The study searches 11 crystals of space group P-6m2 for one with a mean nearest-neighbour distance of 2.429 Å, within 0.030 Å. We compute the mean nearest-neighbour distance for one candidate after another, using PET-OMat-S in UPET 0.3.1.

The table lists the mean atomic mass of each candidate, which is already known.

```
candidate    mean atomic mass (u)
TiPd6Si3Ge3                 76.04
Nb5MoN6                     53.71
SrLiAs                      56.49
Ag3BrCl2                    79.07
K2Zn2CO                     39.49
BaLa3Sb3S                  118.93
Sc2CuSiN4                   29.70
VCo2Pd2Ge                   75.71
TaZnN2                      68.59
FeNiRh2                     80.09
Ta2NbN3                     82.80
```

The choice follows a trend in earlier results for crystals of space group P-6m2: a higher mean atomic mass usually comes with a larger mean nearest-neighbour distance.

TiPd6Si3Ge3 comes first and gives 2.530 Å. Too high. The next candidate, TaZnN2, has a lower mean atomic mass (68.59 u) and yields 2.191 Å. From a linear estimate, the target lies at a mean atomic mass of about 73.82 u. Among the candidates left, VCo2Pd2Ge is closest with 75.71 u, giving 2.453 Å. That matches the target of 2.429 Å, and the search stops after three runs.